## Search for a prescribed band gap among crystals that contain germanium

This search identifies, among 8 crystals that contain germanium, a crystal whose band gap equals 1.22 eV within 0.08 eV, calculating one candidate at a time (PBE0, the unnamed code). Each candidate's mean atomic mass is available beforehand:

```
candidate        mean atomic mass (u)
SiGe (wurtzite)                 50.36
GeS2 (I-42d)                    45.58
GeSe2 (I-42d)                   76.86
Si5Ge (P3m1)                    35.51
CdGeAs2 (I-42d)                 83.72
GeTe (R3m)                     100.11
GaGeTe (R-3m)                   89.98
GeS2 (P4_2/nmc)                 45.58
```

For crystals that contain germanium, earlier results link a higher mean atomic mass mostly to a smaller band gap. This guides the selection. For SiGe, the first candidate, the band gap is 1.62 eV. This is too high, so a crystal with a higher mean atomic mass follows: GeSe2 (76.86 u), giving 3.23 eV. GeSe2 departs from the expected trend, moving away from the target. Factors beyond the mean atomic mass matter, and the search continues. Since the value lies above the target, we turn to GeTe, whose mean atomic mass is higher at 100.11 u. It gives 1.25 eV. This crystal fulfils the requirement, and the search is complete after three runs.